Among 17 crystals that contain vanadium, one with a formation energy of -1.20 eV/atom, within 0.10 eV/atom, was sought. Candidates were calculated one after another with LDA, using VASP. Earlier calculations had given the mean nearest-neighbour distance for each candidate, listed in the table below.

```
candidate,mean nearest-neighbour distance (Å)
HfTi2VO8 (Cmmm),1.9274
HfVCN (R3m),2.1219
VSbC2 (R3m),1.9833
NbV3O8 (C222),1.9034
VMnO4 (Cmcm),1.7396
TaVCN (P3m1),2.1183
VWC (I-4m2),1.9959
NbVO4 (P-6m2),2.0053
VOF (R-3m),2.0412
Ta5VN6 (P-6),2.0535
TaVCrC (P-3m1),2.1916
V2AlRe (Heusler),2.5878
ZrVSi2 (P4/mmm),2.5314
Ti2VC2N (I4mm),2.0724
VWSi2 (Pmmm),2.4931
NbVO4 (P-4m2),1.9559
TiVCrN3 (P-3m1),2.0332
```

In earlier results for crystals that contain vanadium, those with a larger mean nearest-neighbour distance tended to have a higher formation energy. Candidates were chosen with this in mind.

1. VMnO4 was calculated first. Its formation energy was -2.31 eV/atom.
2. Too low. The search moved to a larger mean nearest-neighbour distance and chose NbVO4 (P-4m2), at 1.9559 Å, which gave -2.76 eV/atom.
3. For NbVO4 (P-4m2), the result departed from the target in spite of its mean nearest-neighbour distance, so the rule of thumb did not fully hold. To raise the value, TaVCrC was calculated next, its mean nearest-neighbour distance being 2.1916 Å and thus larger. The result was -0.09 eV/atom.
4. From the last two results, a straight line gave a mean nearest-neighbour distance of about 2.0936 Å for the target. Ti2VC2N, at 2.0724 Å, was the nearest remaining crystal and gave -1.21 eV/atom.

Ti2VC2N met the target with -1.21 eV/atom, after four runs.